Target: a maximum instantaneous d-shell moment of 3.04 μB, give or take 0.08 μB. Candidates: 14 crystals that contain germanium. Method: PBEsol+DMFT in w2dynamics, one crystal per run. The geometries come from an earlier relaxation with PBEsol, not from the method used for the values. The DMFT results are for the paramagnetic state at 600 K.

Earlier calculations give the maximum lasting d-shell moment for each candidate, as follows.

\begin{tabular}{lrr}
\hline
candidate & structure & max. lasting moment of a d shell (μB) \\
\hline
CoGe2 & I4/mcm & 0.1 \\
Mn2AlCo4Ge & P4/nmm & 3.3 \\
MnCo2Ge & Heusler & 3.4 \\
Mn3Ge2Pb & P6/mmm & 2.0 \\
Mn3Fe6Si2Ge & Immm & 2.7 \\
MnAlGe & P4/nmm & 1.8 \\
Fe2CoGe & F-43m & 2.5 \\
MnGe2 & I4/mcm & 1.2 \\
Fe6SiGe2 & P-62m & 1.7 \\
TiCoGe & P-62m & 0.2 \\
Mn3Ge2Sn & P6/mmm & 1.8 \\
MnGe & P2\_13 & 1.3 \\
MnCrGe & P6\_3/mmc & 1.1 \\
Ti2SiGe & Pmc2\_1 & 0.1 \\
\hline
\end{tabular}

For crystals that contain germanium, earlier results point one way: a larger maximum lasting d-shell moment mostly comes with a larger maximum instantaneous d-shell moment. The choice of candidate follows this. MnAlGe first. Its maximum instantaneous d-shell moment is 2.49 μB. The value falls short. A larger maximum lasting d-shell moment should help, so Mn3Fe6Si2Ge, at 2.7 μB. It gives 3.05 μB. That fits, so the search stops with this crystal after two runs.